## Which biaxial strain in the (0001) plane puts the mean nearest-neighbour distance of BaSr2Ti3O9 (P-3m1) where we want it

To find the biaxial strain in the (0001) plane that brings the mean nearest-neighbour distance of BaSr2Ti3O9 (P-3m1) to 2.1422 Å (within 0.0007 Å), I ran a series of rigid-ion Morse calculations with LAMMPS. For this one, runs can be done at -0.5, 0, +0.5 and +1 % and nowhere in between.

I started at 0 %, which gives 2.1335 Å. The value so far is too low. Since stretching a crystal usually moves its atoms apart, the next setting to try is +1 %, and that gives 2.1427 Å. That is within the tolerance, so the search stops here.